Using PBEsol in Quantum ESPRESSO, I compute the volume per atom of one candidate after another among 10 crystals that contain oxygen until one is at 13.54 Å³ to within 0.20 Å³. For each candidate I already have the mean atomic mass:

```
candidate   structure  mean atomic mass (u)
NbWO4            Cmmm                 56.79
NbVAg6O8           C2                 57.44
Ti3N2O3          Cmcm                 27.45
NaMnPO4          Pnma                 24.70
SiGe3O8           R-3                 31.16
Y2O3             R-3c                 45.16
TaVBi2O8         P2/c                 64.82
MgZn3Ge2O8       R-3m                 35.26
Li2TiO3          C2/c                 18.29
Sr2MgWO6        Fm-3m                 47.94
```

Among crystals that contain oxygen, a higher mean atomic mass has mostly gone with a larger volume per atom in earlier results, so I let that guide the choice.

The first candidate is Y2O3, and its volume per atom comes out as 14.28 Å³. Too high. I moved to SiGe3O8, whose mean atomic mass is lower (31.16 u), and got 8.36 Å³. Below target. Next candidate: MgZn3Ge2O8, mean atomic mass 35.26 u, which is higher. It gives 10.29 Å³. The search turns up nothing further. What I have so far, together with the rule behind the search, places the wanted mean atomic mass between 35.26 u and 45.16 u. I have no untried candidate in that range. My closest result remains 14.28 Å³, for Y2O3.